A target surface energy among films with (0001) faces

Which of 12 films with (0001) faces has a surface energy of 1.645 J/m², to within 0.070 J/m²? The surface energy is calculated with MEAM in LAMMPS 22 Jul 2025, one candidate at a time. The mean nearest-neighbour distance of every candidate is already known from earlier calculations. The values are these.

```
candidate       crystal structure    film  mean nearest-neighbour distance (Å)
Pb(0001)                      hcp   8.9 Å                               3.4335
Ir(0001)                      hcp  15.6 Å                               2.7108
Fe2Ni(0001)             CdI2 type  12.1 Å                               2.4119
Ti(0001)                      hcp  13.9 Å                               2.8712
LiMg2(0001)              P6_3/mmc   7.6 Å                               3.0378
Co(0001)                      hcp   6.0 Å                               2.4550
MnFe2Ni9(0001)              P-3m1  12.1 Å                               2.4823
Ni(0001)                      hcp   8.2 Å                               2.4865
Ag(0001)                      hcp  14.1 Å                               2.8519
CoNi2(0001)             CdI2 type  12.0 Å                               2.4631
Cu(0001)                      hcp  16.5 Å                               2.5323
Fe4CoNi2(0001)               R-3m  11.5 Å                               2.4058
```

Among films with (0001) faces, a larger mean nearest-neighbour distance has mostly gone with a lower surface energy in earlier results. The search uses this as a guide, within films with (0001) faces.

1. Starting with Ag(0001), the result is 0.824 J/m².
2. Since the value is too low, Ni(0001) is chosen for its smaller mean nearest-neighbour distance of 2.4865 Å. Its result is 1.599 J/m².

That result meets the target of 1.645 J/m², and the search stops after two runs.